Calculations with Stillinger-Weber, run in LAMMPS, are used to find the pressure that brings the density of ZnTe (zinc blende) to 5.83 g/cm³, allowing 0.01 g/cm³ either way. The calculations can only be run at a fixed set of settings, however: 0, 0.5, 1, 1.5 and 2 GPa.

The opening run is made at 0 GPa and returns 5.64 g/cm³. Because pressure raises the density, a value that is too low points towards 1 GPa. Running that setting yields 5.75 g/cm³.

A linear estimate from the last two runs points to roughly 1.73 GPa, so the next run is at 1.5 GPa, the nearest available, giving 5.80 g/cm³. Drawing a straight line through the two most recent results puts the target near 1.80 GPa. We run at 2 GPa, the closest setting on offer, and get 5.85 g/cm³. Neither 1.5 GPa nor 2 GPa will do, although the target of 5.83 g/cm³ sits between their results. These are neighbouring settings, so nothing in between is available. The best that can be offered is 2 GPa, at 5.85 g/cm³, while a linear estimate places the ideal setting near 1.80 GPa.